# Matching the volume per atom of MoP (WC type) to a goal through the pressure

We want to find the pressure at which MoP (WC type) has a volume per atom of 13.99 Å³, give or take 0.03 Å³. To find it, we run PBEsol calculations in VASP. The available settings are limited to 0, 2.5, 5 and 10 GPa.

The first calculation is done at 0 GPa. It comes out at 14.14 Å³. Our current value is too high, and pressure lowers the volume per atom. The search therefore moves to 5 GPa, which gives 13.86 Å³. Drawing a straight line through the last two results, we expect the target near 2.7 GPa. We take the closest available setting, 2.5 GPa, and get 14.00 Å³. The result is close enough to the target, so we are done after three runs.